### A wanted minimum direct gap among crystals that contain phosphorus

A minimum direct gap of 1.176 eV is wanted, within 0.200 eV. The candidates are 12 crystals that contain phosphorus. Each is calculated in turn, with PBE in Quantum ESPRESSO.

Earlier calculations give the following values of mean nearest-neighbour distance for the candidates.

| candidate | mean nearest-neighbour distance (Å) |
|---|---|
| Ga4AsP3 (Amm2) | 2.40 |
| Sc4PClO4 (C2/m) | 2.15 |
| B6P (R-3m) | 1.77 |
| InPS3 (Immm) | 2.29 |
| Ga5SbP4 (Imm2) | 2.41 |
| Bi4PClO4 (C2/m) | 2.40 |
| GaPO4 (C222_1) | 1.60 |
| Al4As3P (P-43m) | 2.43 |
| MnP4 (P-1) | 2.22 |
| Al3SbP2 (Imm2) | 2.43 |
| CaGa2P2 (P6_3/mmc) | 2.54 |
| SiP2O7 (P6_3/m) | 1.56 |

Earlier results are available for crystals that contain phosphorus. They show that those with a larger mean nearest-neighbour distance mostly have a smaller minimum direct gap, and the candidates are chosen accordingly. The search begins with GaPO4. It gives 4.423 eV. Too high a value is found. Next comes InPS3, whose mean nearest-neighbour distance is larger, at 2.29 Å. The result is 1.690 eV. A straight line through the last two results puts the target at a mean nearest-neighbour distance of about 2.42 Å. Of the crystals left, Ga5SbP4 comes nearest, with 2.41 Å. It gives 0.486 eV. The result is too low. A smaller mean nearest-neighbour distance is therefore sought. Ga4AsP3 is chosen (2.40 Å), and it gives 1.094 eV. The target of 1.176 eV is met by this crystal. The search stops here.